The search asks which of 10 crystals of space group P-3m1 has a volume per atom of 19.48 Å³, within 0.70 Å³. The volume per atom is calculated with PBE in CP2K, one candidate at a time.

The known mean atomic masses of the candidates are given in the table that follows.

| candidate | mean atomic mass (u) |
|---|---|
| Rb2PtSi2 | 84.4 |
| AlGaCu2S4 | 44.0 |
| Rb2PtC2 | 78.0 |
| Cs2PtC2 | 97.0 |
| CdSnPb4Te6 | 152.1 |
| Cs2TiWI6 | 125.9 |
| ZnSn2Te3 | 114.3 |
| Si3Sn | 50.7 |
| Rb2PtGe2 | 102.3 |
| Cd2PbSe2S | 103.7 |

In earlier results for crystals of space group P-3m1, a larger volume per atom mostly appears together with a higher mean atomic mass, and the search used this relation to decide which candidates to calculate. For Rb2PtGe2, the first crystal tried, the result is 44.17 Å³. Since the value lies above the target, the search moves to a lower mean atomic mass and takes AlGaCu2S4 (44.0 u), which yields 19.50 Å³. This crystal is therefore the one the search was looking for, found after two runs.